# A search over crystals of space group Imm2 for a given transverse speed of sound

Among 14 crystals of space group Imm2, one is sought with a transverse speed of sound of 4.659 km/s, within 0.090 km/s. Since each transverse speed of sound must be calculated with SevenNet-0 in SevenNet, the candidates are taken one by one.

The mean nearest-neighbour distance of each candidate is known from earlier calculations and is listed in the following table.

<table>
<tr><th>candidate</th><th>mean nearest-neighbour distance (Å)</th></tr>
<tr><td>HfTiCrN3</td><td>2.0872</td></tr>
<tr><td>Ta3Nb3As2P4</td><td>2.5342</td></tr>
<tr><td>Ga5As4P</td><td>2.4468</td></tr>
<tr><td>YSc2In2N5</td><td>2.3054</td></tr>
<tr><td>AlIn2SbAs2</td><td>2.6305</td></tr>
<tr><td>AlGa3InP5</td><td>2.4047</td></tr>
<tr><td>Zr2TaRuO8</td><td>2.0359</td></tr>
<tr><td>Al4BAs5</td><td>2.3310</td></tr>
<tr><td>Mg2Zn2SiGeO8</td><td>1.8372</td></tr>
<tr><td>MgSiO3</td><td>1.8192</td></tr>
<tr><td>Al2B3Sb5</td><td>2.3680</td></tr>
<tr><td>Ta3AsP2</td><td>2.5284</td></tr>
<tr><td>MgHg2Te2S</td><td>2.7073</td></tr>
<tr><td>TaNbC2</td><td>2.2746</td></tr>
</table>

In earlier results for crystals of space group Imm2, the mean nearest-neighbour distance and the transverse speed of sound mostly move in opposite directions: a larger mean nearest-neighbour distance goes with a lower transverse speed of sound. This is used to select the next candidate.

For TaNbC2, taken first, the result is 3.227 km/s. This is too low, so a crystal with a smaller mean nearest-neighbour distance is chosen next: Mg2Zn2SiGeO8, with a mean nearest-neighbour distance of 1.8372 Å. It gives 4.121 km/s. The result falls short of the target. The next candidate therefore has a smaller mean nearest-neighbour distance: MgSiO3 (1.8192 Å), which gives 4.703 km/s. Since this is within the tolerance, this crystal is the one that was looked for.